**Finding a crystal with a given elastic constant C44 among crystals with the zinc-blende structure**

This study searches among 10 crystals with the zinc-blende structure for one with an elastic constant C44 of 68 GPa, to within 2 GPa, calculating candidates one by one with PBE in Quantum ESPRESSO 7.5.

Earlier calculations provide the volume per atom for every candidate. These values are collected in the following table.

```
candidate  volume per atom (Å³)
BeS                       14.49
TaC                       14.09
GaP                       20.88
HgSe                      30.72
AlN                       10.67
AlAs                      23.56
AlP                       20.86
SiGe                      21.92
CdS                       26.14
AlSb                      30.10
```

In earlier results for crystals with the zinc-blende structure, candidates with a larger volume per atom have mostly had a lower elastic constant C44. This is used here to narrow the choice. The first candidate is AlN, and its elastic constant C44 comes out as 180 GPa. The value is above the target. The next candidate therefore has a larger volume per atom: CdS, at 26.14 Å³, gives 25 GPa. A straight line through the last two results puts the target at a volume per atom of about 21.85 Å³. Of the crystals left, SiGe comes nearest (21.92 Å³), and it gives 67 GPa. This crystal is therefore the one that was looked for, and the search ends here.